Runs with HSE06@PBE in GPAW 26.7.0 are used to pin down the thickness of a film with (110) faces at which the electron affinity of CdSe (zinc blende) equals 4.43 eV, to within 0.02 eV. The geometries used here come from an earlier relaxation with PBE. We can run at 6.6, 8.8, 11 and 13.2 Å and at no other settings.

Starting at 6.6 Å, the result is 4.02 eV. As the opening run used the end-most setting and the result was too low, the search can only go one way from here. 8.8 Å gave 4.22 eV. The last step went the right way but not far enough, so the next run is at 13.2 Å, further on. It gives 4.44 eV. That is within the tolerance of the target, so the search stops here after three runs.